Minimum direct gap of NaPN2 (I-42d) as a function of biaxial strain in the (001) plane

The aim is to find the biaxial strain in the (001) plane at which the minimum direct gap of NaPN2 (I-42d) reaches 7.35 eV, within 0.03 eV. This is determined with GLLB-SC calculations in GPAW. The geometries were taken from earlier relaxations with PBEsol. Runs are available at 0, +1.5, +3 and +4.5 % and at no intermediate or further settings.

The first run, at +1.5 %, gives 7.75 eV. The first value exceeds the target. To find which way to go, 0 % is tried next, which gives 7.87 eV.

The value moved away from the target. The next run is therefore at +3 %, on the opposite side, and gives 7.57 eV. A linear estimate based on the last two runs gives +5.2 %. This is rounded to the nearest available setting, +4.5 %, which gives 7.35 eV. The result is within the tolerance, which ends the search. In total, four runs were needed.